This part of the report searches for the pressure that gives Na3SbSe4 (I-43m) a density of 4.78 g/cm³, within 0.04 g/cm³, based on calculations with PBEsol in VASP. Only the settings 0, 1.5, 3, 4.5 and 6 GPa were available for the runs.

The first run, at 0 GPa, gives 4.16 g/cm³. Physics gives a clear hint here: pressure raises the density. With the value too low, the next setting to try was 1.5 GPa, and it produced 4.40 g/cm³.

The last two runs give a straight line that meets the target at roughly 3.9 GPa, and the run at the closest available setting, 4.5 GPa, gives 4.78 g/cm³. This is close enough to the target of 4.78 g/cm³, so the search ended after three runs.